## Target uniaxial stress for Mg2Zn3O5 (Imm2): search over strain along [100] under uniaxial stress

For Mg2Zn3O5 (Imm2), the strain along [100] under uniaxial stress is varied until the uniaxial stress comes to 1.3 GPa within 0.2 GPa. Runs use MACE 0.3.16 with MACE-MPA-0. Only the settings -2, -1, +1 and +2 % are available for runs.

The first run, at −2 %, gives −2.6 GPa.

The current value is too low. Since more stretching needs more tensile stress, the next run uses −1 %, which gives −1.3 GPa.

The last two runs give a linear estimate of about +1.0 %, so the next run is at +1 %, the nearest available setting. It gives 1.2 GPa.

With this result inside the tolerance, the search for 1.3 GPa is complete.